Density of HfTiO4 (P-4m2) as a function of pressure

This search varies the pressure for HfTiO4 (P-4m2). The target is a density of 8.244 g/cm³, give or take 0.020 g/cm³. The calculations use PBEsol in Quantum ESPRESSO 7.5. The runs are limited to 0, 3, 6, 9 and 12 GPa.

First run: at 0 GPa, the value is 7.807 g/cm³. So far the result is too low. Since pressure raises the density, the next run uses 6 GPa. The result is 8.045 g/cm³. A straight line through the two latest points suggests 11.0 GPa. Running at 12 GPa, as close as the settings allow, gives 8.253 g/cm³. This is within the tolerance of the target, 8.244 g/cm³. The search ends here, after three runs.